Which of 9 crystals of four elements reaches a transverse speed of sound of 4.2 km/s, within 0.1 km/s? Candidates are calculated one after another with PBEsol in GPAW. The candidates and their volumes per atom, from earlier calculations:

```
candidate,structure,volume per atom (Å³)
ZrHfSiGe,P4/mmm,19.24
KMnCuS2,I-4m2,19.81
Cd2HgTe2S,Imm2,30.83
CsSrBrCl2,P4mm,37.67
YTaSi2O8,I-4m2,11.05
In2CdSiAs4,I-42m,25.82
Li2LuBiS4,C2/m,19.88
CdHg2Te2Se,P3m1,32.46
SrHf2SnO6,P4/mmm,13.92
```

The choice is guided by earlier results for crystals of four elements: where the volume per atom is larger, the transverse speed of sound is mostly lower.

In2CdSiAs4 is calculated first and gives 2.3 km/s. To raise the value, YTaSi2O8 (volume per atom 11.05 Å³, so smaller) is tried: 4.2 km/s. That meets the target within the tolerance. This crystal is the one sought, and the search ends here.